Which strain along [100] under uniaxial stress gives Sr2MgMoO6 (I4/m) a band gap of 2.61 eV, within 0.01 eV, is determined here by calculations with r2SCAN+D3(BJ) in the unnamed plane-wave code. Runs could be performed at -2.4, -1.2, 0, +1.2 and +2.4 % and at no other settings.

The first run, at 0 %, gives 2.58 eV.

With the result too low and no direction yet known, a second run is made at −2.4 %, giving 2.61 eV. That result is within the tolerance, and no further runs were needed.